**Searching films that contain aluminium for one with the wanted electron affinity**

The question was which of 8 films that contain aluminium has an electron affinity of 4.10 eV, to within 0.02 eV. I calculated the electron affinity for one candidate at a time with r2SCAN+D3(BJ) in GPAW 26.7.0. The structures had already been relaxed with r2SCAN before any of these calculations.

From earlier calculations, the band gap of each candidate is as follows:

```
candidate        crystal structure    film  band gap (eV)
AlGa2SbAs2(100)              I-4m2   8.2 Å           1.05
AlP(10-10)                wurtzite  10.0 Å           2.19
AlGaInP3(010)                   Cm   7.9 Å           1.71
AlGaPN(11-20)                 P3m1   8.7 Å           1.10
Al3As2P(11-20)                P3m1   4.0 Å           2.46
AlGa4As5(010)                   Cm   4.0 Å           2.01
AlIn2As3(100)                I-4m2  10.5 Å           1.09
AlGa2As2P(010)                Imm2   7.9 Å           1.41
```

Past results for films that contain aluminium show the band gap and electron affinity moving in opposite directions for the most part, with a larger band gap generally meaning a smaller electron affinity. That shaped the order of the search.

1. The first candidate was AlGa2As2P(010), with an electron affinity of 4.06 eV.
2. With the result too low, I turned to AlIn2As3(100), which has a smaller band gap (1.09 eV), and obtained 4.11 eV.

So this is the crystal in question, and the search ended after two runs.